**Locating a wanted effective hole mass among crystals that contain nitrogen**

The task is to find which of 11 crystals that contain nitrogen has an effective hole mass of 1.70 mₑ, to within 0.06 mₑ. Calculations with PBEsol in FLEUR give the effective hole mass of one candidate at a time. For each candidate, earlier calculations already provide the minimum direct gap. The following table summarises these values.

```
candidate          minimum direct gap (eV)
Lu2InN3 (I4/mmm)                       0.4
Sc5InN6 (P2/m)                         0.4
Sc2AlInN4 (I-4m2)                      1.5
ScGaInN3 (P3m1)                        1.8
YSc3InN5 (R3m)                         1.2
Sc4InN5 (R-3m)                         1.3
Sc8AlInN10 (P4/m)                      0.6
AlBPN (P3m1)                           1.3
Al5C3N (P6_3/mmc)                      2.1
ScAl2GaN4 (P-42m)                      3.3
Sc3AlN4 (P-43m)                        2.4
```

Among crystals that contain nitrogen, a larger minimum direct gap mostly goes with a larger effective hole mass, as earlier results show. The search uses this to pick candidates.

The search starts with ScGaInN3, whose effective hole mass comes out at 0.67 mₑ. Too low, so we pick a crystal with a larger minimum direct gap. The choice is ScAl2GaN4, at 3.3 eV, which gives 2.52 mₑ. The linear estimate from the two latest results points to a minimum direct gap near 2.6 eV. The closest remaining candidate is Sc3AlN4, at 2.4 eV, which yields 1.93 mₑ. From the last two results, a linear estimate places the target at a minimum direct gap of about 2.0 eV. We choose Al5C3N, whose minimum direct gap of 2.1 eV is nearest, and obtain 0.70 mₑ. This search ends without success. Judging by the guiding rule and the results to date, the wanted crystal should show a minimum direct gap from 2.1 eV to 2.4 eV. The candidates not yet tried all lie outside that interval. The closest value comes from Sc3AlN4: 1.93 mₑ.